**Screening crystals of the WC type for a target lattice parameter c**

This memo tracks a search over 12 crystals of the WC type. Target lattice parameter c: 4.521 Å, within 0.080 Å. Runs use revPBE in SIESTA 5.4.2, one crystal at a time.

For every candidate, the mean atomic mass is known in advance. It is given below.

| candidate | mean atomic mass (u) |
|---|---|
| MoC | 54.0 |
| TaP | 106.0 |
| ZnCd | 88.9 |
| CdAg | 110.1 |
| WP | 107.4 |
| MoGe | 84.3 |
| NbN | 53.5 |
| CdAu | 154.7 |
| TaC | 96.5 |
| MoP | 63.5 |
| WC | 97.9 |
| NbP | 61.9 |

The choice follows a trend seen in earlier results. For crystals of the WC type, those with a higher mean atomic mass mostly have a larger lattice parameter c.

Run 1 is MoC. The lattice parameter c comes out at 2.833 Å.

Too low. We choose CdAg, with a higher mean atomic mass of 110.1 u. It gives 4.840 Å.

The last two results, on a straight line, point to a mean atomic mass of about 101.2 u. WC (97.9 u) is nearest and gives 2.856 Å.

Linear estimate from the last two results: mean atomic mass near 108.1 u. Closest remaining candidate: WP, at 107.4 u. Result: 3.222 Å.

Summary after four runs: the wanted crystal should have a mean atomic mass from 107.4 u to 110.1 u. This estimate comes from the results and the search rule. No remaining candidate fits the interval. The best result was 4.840 Å, for CdAg.